Choosing the share of Te replaced by I that gives LuTe (NiAs type) a wanted lattice parameter a

We look for the share of Te replaced by I at which LuTe (NiAs type) has a lattice parameter a of 3.997 Å. A deviation of up to 0.006 Å is accepted. The calculations use PBEsol in VASP. Runs can be carried out at 0, 5.56, 12.5 and 25 % and at no other settings.

At 12.5 %, the first run gives 3.942 Å. The first value lies below the target. One run cannot tell which way to move. A second run at 5.56 % gives 3.977 Å. A straight line through the last two runs reaches the target at about 1.6 %. The nearest available setting is 0 %. It gives 3.999 Å. That meets the target of 3.997 Å. No further runs are needed.